**Finding the biaxial strain in the (0001) plane at which Si3N4 (P31c) reaches a target minimum direct gap**

The aim was to find the biaxial strain in the (0001) plane that brings the minimum direct gap of Si3N4 (P31c) to 4.2 eV, within a tolerance of 0.1 eV, on the basis of PBEsol calculations carried out in GPAW. Runs can be carried out only at 0, +1, +2 and +3 %, with no intermediate settings.

A first calculation at 0 % gives a value of 4.6 eV.
With the first run placed at one end of the range of settings and its result too high, all remaining candidates lie on a single side. Among them, +2 % comes next, and it gives 4.2 eV.
The value is within the tolerance, which ends the search.